This brief records a search among 12 crystals of three elements for a mean nearest-neighbour distance of 2.5704 Å (tolerance 0.0400 Å). Each candidate is calculated in turn with CP2K at the revPBE+D3(BJ) level. The table below gives the known mean atomic mass for every candidate.

```
candidate  structure  mean atomic mass (u)
AlGaO3           R3c                  28.9
TlBiI4          Cmmm                 153.5
Zn2SeS         P-4m2                  60.4
In2TeC           R3m                  92.3
NaBiSe2         R-3m                  97.5
GaAlN2        P4/mmm                  31.2
Ga4InAs5       I-4m2                  76.8
MgCdO2        P4/mmm                  42.2
Ge3SnO8         C222                  38.7
Ga4Sb3As       P-43m                  89.9
AgIO4          I-42m                  49.8
GaIn3P4        P-43m                  67.3
```

In earlier results for crystals of three elements, the mean atomic mass and the mean nearest-neighbour distance mostly rise together, so that a higher mean atomic mass tends to accompany a larger mean nearest-neighbour distance. This informs the choice of candidate.

The first candidate is Ga4InAs5, with a mean nearest-neighbour distance of 2.4723 Å. The last value being too low, Ga4Sb3As follows, with a higher mean atomic mass of 89.9 u. It returns 2.5650 Å. This candidate satisfies the target within the tolerance, which completes the search after two runs.